### A target maximum atomic spin moment among crystals that contain gold

Goal: among 10 crystals that contain gold, find one whose maximum atomic spin moment is 1.9 μB within 0.1 μB. Method: PBE calculations in GPAW, one candidate after another. From earlier calculations, the density of states near the Fermi level of every candidate is already known:

```
candidate,structure,DOS within 0.2 eV of the Fermi level (states/eV per atom)
FeAuP,P-62m,0.8
InCoAu2Sb,P3m1,0.9
MnAuSb,half-Heusler,0.5
CoAuPtSn,F-43m,1.0
CoCuAuPt,Pmm2,0.9
MnAuSn,half-Heusler,0.3
Fe2CuAuAs2,P-4m2,0.9
NiAu,P4/mmm,1.3
MnAu2,I4/mmm,0.3
Mn2NiAuAs2,R3m,0.3
```

For crystals that contain gold, earlier results give a useful rule: when the density of states near the Fermi level is higher, the maximum atomic spin moment is mostly smaller. The choice below follows this rule. First, NiAu is calculated. The result is a maximum atomic spin moment of 0.4 μB. Too low. Following the rule of thumb, we pick CoCuAuPt, with a lower density of states near the Fermi level of 0.9 states/eV per atom. The result is 1.9 μB. This result is within the tolerance, so this is the crystal being sought.